At which biaxial strain in the (0001) plane does the strain normal to the plane of Hg6TeSe3S2 (P3m1) come to -1.9 %, within 0.2 %? Calculations with Stillinger-Weber in LAMMPS are used to answer this. Calculations are available only at the following settings: -2, -1, +1 and +2 %.

The first run, at -1 %, gives 0.9 %.

It is known that a crystal that is stretched in a plane usually gets thinner across it. As the value was too high, the search moved to +2 %, and the result was -1.8 %.

This meets the target within the tolerance. In total, two runs were needed.